At which thickness of a film with (110) faces does ZnO (rock salt) attain a work function of 5.169 eV, within 0.010 eV? The question was addressed by a series of PBE calculations in VASP. Runs can be carried out at 4.6, 7.7, 10.7 and 13.8 Å and at no other settings.

The search was started at 4.6 Å, where a value of 4.966 eV was obtained. The first run was made at the extreme end of the available settings, and its result was too low. Only settings on one side therefore remain, and 7.7 Å was taken next. It gave 5.001 eV. The change was in the right direction but insufficient, and 13.8 Å was therefore tried next, yielding 5.168 eV. This lies within the tolerance, and the search was completed.